### Screening of films that contain bromine for a target ionisation energy

It is to be found which of 13 films that contain bromine reaches an ionisation energy of 5.65 eV to within 0.10 eV. For this, HSE06@PBE calculations in GPAW are run on one candidate at a time. The crystal structures had been relaxed with PBEsol before these calculations were made. Earlier calculations provide the band gap of every candidate, as shown below.

```
candidate        crystal structure                               film  band gap (eV)
Si2Ge2Br(010)                    –  13 Å, H-capped, Br at the surface          0.883
Ag2IBr(11-20)                  R3m                              4.5 Å          3.243
K2BrCl(11-20)                 R-3m                              9.0 Å          5.225
Cs3I2Br(110)                P4/mmm                              9.4 Å          4.488
Ca2BrN(11-20)                 R-3m                              5.5 Å          1.488
Cs2NaBr3(11-20)              P-3m1                              9.5 Å          4.975
SrBrF(100)                  P4/nmm                              6.3 Å          4.924
CsBrF6(11-20)                  R-3                             11.9 Å          5.177
Li4BrCl3(010)                 C2/m                              9.1 Å          5.876
LiAlBr4(100)                  Cmmm                             16.8 Å          1.986
CaBrCl(111)                      –             8 Å, Br at the surface          6.244
CsKBr2(11-20)                P-3m1                              9.4 Å          5.154
KBrO4(001)                  I4_1/a                             13.0 Å          5.196
```

For films that contain bromine, it is known from earlier results that a larger band gap mostly goes with a higher ionisation energy. Candidates are chosen with this in mind. A first calculation was made for CsBrF6(11-20), giving 9.12 eV. Since the result was too high, Si2Ge2Br(010) was chosen next for its smaller band gap of 0.883 eV. A value of 5.50 eV was obtained. Drawing a straight line through the last two results gives a band gap of about 1.061 eV for the target. Among those left, Ca2BrN(11-20) (1.488 eV) is nearest, and it yielded 3.54 eV. Contrary to the rule of thumb, Ca2BrN(11-20) gave a value further from the target, which shows that the band gap does not decide the matter alone. The search was then continued. To bring the result up, a candidate with a larger band gap is needed. The next calculation is for Cs3I2Br(110), with a band gap of 4.488 eV, and gives 5.69 eV. The result matches the target, 5.65 eV, and this crystal is accepted. The search is completed after four runs.